Finding the biaxial strain in the (001) plane at which ZrAl3 (I4/mmm) reaches a target mean nearest-neighbour distance

We determine at what biaxial strain in the (001) plane the mean nearest-neighbour distance of ZrAl3 (I4/mmm) comes to 2.76 Å within a tolerance of 0.01 Å. The calculations are carried out with PBEsol in the unnamed plane-wave code. Runs are available at -2, -1, 0, +1 and +2 % and at no other setting.

Starting at 0 %, we obtain 2.82 Å. As the current result is too high and stretching a crystal usually moves its atoms apart, the search continues on the side this indicates, with -1 %. That run gives 2.79 Å. Fitting a straight line to the last two results suggests a setting of about -2.0 %. The run at -2 %, which is closest to this estimate, gives 2.76 Å. This lies within the tolerance around the target of 2.76 Å, so the search ends here after three runs.